## MnNi6Pt5 (P4/mmm): search over biaxial strain in the (001) plane for a target mean nearest-neighbour distance

The question was at which biaxial strain in the (001) plane the mean nearest-neighbour distance of MnNi6Pt5 (P4/mmm) came to 2.582 Å, within 0.001 Å. This was answered by r2SCAN calculations in VASP. We could run the calculations at -2, -1, 0, +1 and +2 %, and at no other settings.

Started at −1 %. Result: 2.598 Å. Since the value was too high and one run gave no direction, the next run was placed at 0 %. Result: 2.594 Å. From a straight line through the last two points, the target lay at about +3.0 %. At +2 %, the nearest available setting, the result was 2.582 Å. The result lay within the tolerance, so the search stopped there.

The runs were as follows, in the order they were done.

| strain (%) | mean nearest-neighbour distance (Å) |
|---|---|
| −1 | 2.598 |
| 0 | 2.594 |
| 2 | 2.582 |